The task was to find which of 15 crystals of three elements has a band gap of 1.83 eV, within 0.20 eV. The band gap was calculated for one candidate at a time with RPBE in SIESTA. The crystal structures had been relaxed with PBEsol beforehand. Known values of the mean atomic mass for the candidates are tabulated below.

```
candidate  structure  mean atomic mass (u)
Mn2CdSi       P4/mmm                    63
Ti6GaAs        P-6m2                    54
LiNbO3          C2/m                    30
Cd5HgS6         P3m1                    80
HfTiSi2       Pmc2_1                    71
SiGeO4        I4_1md                    27
SrSnO3          Pnma                    51
SiGeO4        C222_1                    27
In2SeS2           Cc                    75
HfSnS4          P2_1                    71
Ti2TaRu3      P4/mmm                    97
ZnN2O6          Pa-3                    21
BaHfS3          P4mm                    82
Zr3TiO8        Pm-3m                    37
Al4SiO8         C2/m                    20
```

The candidates were ordered using a trend found in earlier results for crystals of three elements: those with a higher mean atomic mass mostly had a smaller band gap. Al4SiO8 was calculated first. Its band gap came out at 4.72 eV. The value was above the target. Mn2CdSi followed, with a higher mean atomic mass of 63 u, and yielded 0.00 eV. A linear estimate from the last two results placed the target near a mean atomic mass of 46 u. The closest remaining candidate, SrSnO3 at 51 u, returned 1.98 eV. The requirement was met, and no further crystals were examined.